The task was to determine the pressure that brings the density of W2SeS3 (P3m1) to 8.82 g/cm³ within 0.03 g/cm³. I used PET-OMat-S+D3(BJ) in UPET for this. Please keep in mind that the runs are restricted to 0, 1.5, 3 and 4.5 GPa.

At 0 GPa, the first calculation gave 8.26 g/cm³. It is known that pressure raises the density. As the value was too low, the next run used 1.5 GPa, and the result was 8.49 g/cm³. Drawing a straight line through the last two results, one arrives at about 3.7 GPa. The closest setting available is 3 GPa, and it gave 8.68 g/cm³. On a straight line through the two latest runs, the target falls at about 4.1 GPa. The run at 4.5 GPa, the closest available, gave 8.83 g/cm³. With this result the target is met within the tolerance, after four runs.

I have collected all of these runs in the following table, in chronological order.

```
pressure (GPa)  density (g/cm³)
0                          8.26
1.5                        8.49
3                          8.68
4.5                        8.83
```